# Biaxial strain in the (0001) plane and the maximum zone-centre phonon frequency without LO shift of C (P6_3/mmc): locating a target value

The task is to find the biaxial strain in the (0001) plane at which C (P6_3/mmc) has a maximum zone-centre phonon frequency without LO shift of 1314 cm⁻¹. A deviation of 3 cm⁻¹ is allowed. Each run is a calculation with LCBOP, done in LAMMPS 22 Jul 2025. Calculations are available only at -2, -1, 0, +1 and +2 %.

First, a run at 0 %. This gives 1304 cm⁻¹.
This is too low. One run does not show which way to go. So a second run is made at −1 %. It gives 1320 cm⁻¹.
The answer is that no available setting works. The target 1314 cm⁻¹ lies between the results of the neighbours −1 % and 0 %, and both are outside the tolerance. The closest is −1 %, giving 1320 cm⁻¹. A straight line through the two results reaches the target near −0.6 %.